# Searching films that contain zinc for a target work function

There are 10 films that contain zinc to choose from. We want a work function of 3.279 eV, with a tolerance of 0.040 eV. VASP computes one candidate at a time with PBEsol.

The mean nearest-neighbour distances below are taken from earlier calculations, one per candidate.

```
candidate,crystal structure,film,mean nearest-neighbour distance (Å)
La2ZnAu3(110),–,"8 Å, Zn at the surface",2.78
Mg3ZnCdO5(100),–,"9 Å, Cd at the surface",2.05
ZnSiSbAs(11-20),R3m,6.1 Å,2.42
Mg2ZnNiSn2(11-20),R3m,4.4 Å,2.56
MgZnO2(010),Cmmm,11.7 Å,1.92
Zn2Cu5(001),C2/m,5.8 Å,2.45
LiZn3(0001),P6_3/mmc,8.6 Å,2.67
ZnGeN2(10-10),R-3m,4.3 Å,1.93
GdZnSi(11-20),P-6m2,6.1 Å,2.58
ZnNiS4(010),P2_1/c,8.6 Å,2.17
```

Earlier results for films that contain zinc show a pattern. Those with a larger mean nearest-neighbour distance mostly have a smaller work function. This guides the choice. The first candidate is Zn2Cu5(001). Its work function comes out as 4.468 eV. The result lies above the target. So we move to a larger mean nearest-neighbour distance. La2ZnAu3(110), with 2.78 Å, gives 3.271 eV. This matches the target of 3.279 eV. The crystal sought is found after two runs.